You vary the pressure for TiH2 (fluorite) until its mean nearest-neighbour distance comes to 1.8796 Å within 0.0010 Å. The calculations run in VASP with PBEsol. You can run the calculation only at 0, 2, 4 and 6 GPa.

At 0 GPa, the first calculation yields 1.8949 Å.

So far the result is too high. We know that pressure usually brings the atoms closer together. This tells us which side to search, and the next run uses 4 GPa, which gives 1.8791 Å.

With this result the search is complete.

Between the runs, the value would hit exactly 1.8796 Å near 3.87 GPa.